**Screening crystals that contain nitrogen for a given mean nearest-neighbour distance**

Here is how I searched 12 crystals that contain nitrogen for a mean nearest-neighbour distance of 1.20 Å, to within 0.04 Å. Each candidate was calculated separately with r2SCAN+D3(BJ)-ATM in the unnamed plane-wave code.

The table below gives the mean atomic mass of each candidate, known before the search.

```
candidate               mean atomic mass (u)
ZnH10C10Br4N2 (P2_1/c)                 20.12
AlIn2N3 (Cm)                           49.77
H4C9N2O (C2/m)                          9.76
GaB5AsN5 (P1)                          22.39
Zr3NbN4 (P4/mmm)                       52.83
In3B5N8 (P3m1)                         31.91
Nb4CN3 (P-3m1)                         53.21
ScAlGa4N6 (Cm)                         36.24
ZrTaCN (P3m1)                          74.55
H3C8NOF2 (P2_1/c)                      11.14
Sc3Al3Ga2In3BN12 (P3)                  36.61
AlGa3P2N2 (P3m1)                       40.76
```

Earlier results for crystals that contain nitrogen show that those with a higher mean atomic mass mostly have a larger mean nearest-neighbour distance, so I used that to guide my choice.

I began with ScAlGa4N6 and found a mean nearest-neighbour distance of 1.93 Å.

The result exceeded the target, and a candidate with a lower mean atomic mass was chosen, H4C9N2O at 9.76 u. This gave 1.20 Å.

That makes this the crystal I was after, matching 1.20 Å closely enough.